# HfRh3Ir3As4 (Amm2): finding the biaxial strain in the (100) plane for a given mean nearest-neighbour distance

The task is to find the biaxial strain in the (100) plane at which HfRh3Ir3As4 (Amm2) has a mean nearest-neighbour distance of 2.4631 Å, within 0.0020 Å. The runs use PBE in VASP. Runs can be made only at -2, -1, 0, +1 and +2 %. Settings in between cannot be run.

Start at 0 %. Result: 2.4748 Å. Because stretching a crystal usually moves its atoms apart and the current value is too high, the next setting to try is −1 %. This yields 2.4631 Å. At −1 %, 2.4631 Å. The target of 2.4631 Å is reached.